Calculations with r2SCAN+D3(BJ) in GPAW seek the biaxial strain in the (0001) plane at which the density of GePbP2 (P3m1) equals 5.27 g/cm³, within 0.02 g/cm³. Calculations are available only at -3.6, -2.4, -1.2 and 0 %.

The first run is made at 0 %. The result is 5.21 g/cm³. The last result was too low. In general, stretching a crystal usually lowers its density. This led to -2.4 % as the next setting, with a result of 5.43 g/cm³. A straight line through the last two runs reaches the target at about -0.7 %. The nearest available setting is -1.2 %. It gives 5.31 g/cm³. Neither -1.2 % nor 0 % gives a result within the tolerance, although the target of 5.27 g/cm³ lies between them. They are neighbouring settings. The closer value, 5.31 g/cm³, belongs to -1.2 %. A straight line between the two results reaches the target at about -0.7 %.